Here we look for a crystal with an effective hole mass of 2.69 mₑ, within 0.08 mₑ, among 13 crystals that contain strontium. One candidate at a time is calculated with r2SCAN using VASP 6.6.1.

Since the band gap of each candidate was calculated earlier, we can list it right away:

| candidate | structure | band gap (eV) |
|---|---|---|
| Sr2Hf2TeO5 | I422 | 2.170 |
| SrGe6N8 | Imm2 | 3.399 |
| Sr3Hf2O7 | I4/mmm | 4.233 |
| SrAg2Te2 | P-3m1 | 1.365 |
| BaSrHgP2 | Cmc2_1 | 0.688 |
| SrPH | R3m | 1.126 |
| SrBrCl | Cmmm | 5.487 |
| SrSi6N8 | Imm2 | 3.708 |
| SrHfAl2O6 | P4/mmm | 2.561 |
| SrZrAl2O6 | P4/mmm | 2.119 |
| SrMg2N2 | P-3m1 | 2.421 |
| SrPbO3 | I4/mcm | 0.382 |
| BaSr2Si6N2O12 | P-3 | 5.385 |

Here a trend helps: among crystals that contain strontium, a larger band gap mostly goes with a larger effective hole mass, according to earlier results. This guides which candidate to try next. As a first try, BaSrHgP2 gives 0.30 mₑ. Because the result is too low, we choose SrBrCl, whose band gap of 5.487 eV is larger. Its result is 2.70 mₑ. At 2.70 mₑ, SrBrCl meets the target, and the search is complete after two runs.